For HfTiVO6 (P3m1), the aim is to find the pressure at which the lattice parameter a comes to 3.40 Å within 0.01 Å. Calculations with LDA, carried out in VASP 6.6.1, settle the matter. At our disposal are runs at the settings 0, 5, 10 and 15 GPa and at no others, and it is within this set that the answer has to be found.

At 0 GPa, the starting point, the result is 3.42 Å. It is known that pressure usually shortens the lattice parameters. With the current value too high, this fixes the side on which the search must continue, and the run with 10 GPa returned 3.38 Å. The last two runs, joined by a straight line, suggest that the target is reached at about 5.0 GPa. We therefore take 5 GPa, the nearest setting, and obtain 3.40 Å. With this value inside the tolerance, the search comes to an end.